**Which biaxial strain in the (0001) plane gives ScAlN2 (P3m1) the wanted volume per atom**

The aim is to find the biaxial strain in the (0001) plane at which the volume per atom of ScAlN2 (P3m1) comes to 12.56 Å³, within 0.03 Å³, using PBE calculations in VASP. The accessible settings are limited to -4.5, -3, -1.5 and 0 %, and no intermediate values can be run.

At -1.5 %, the first run gives 12.41 Å³. So far the result is too low, and stretching a crystal usually gives it more volume. This points to 0 % as the next setting, which yields 12.58 Å³. This is within the tolerance of the target, and the search ends. Between the runs, interpolation puts the point of exactly 12.56 Å³ at about -0.18 %.